# Adjusting the density of NbVCN (P3m1) by biaxial strain in the (0001) plane

The biaxial strain in the (0001) plane is varied until the density of NbVCN (P3m1) equals 7.39 g/cm³ to within 0.03 g/cm³. Each run is a calculation with PBEsol in SIESTA 5.4.2. The set of admissible settings is restricted to -3, -1.5, 0, +1.5 and +3 %.

The search begins at −3 %, where the result is 7.57 g/cm³. With the value too high, the relation that stretching a crystal usually lowers its density determines the side on which to continue. The run at −1.5 % returns 7.40 g/cm³. This is sufficiently close to 7.39 g/cm³, and the search concludes at this point.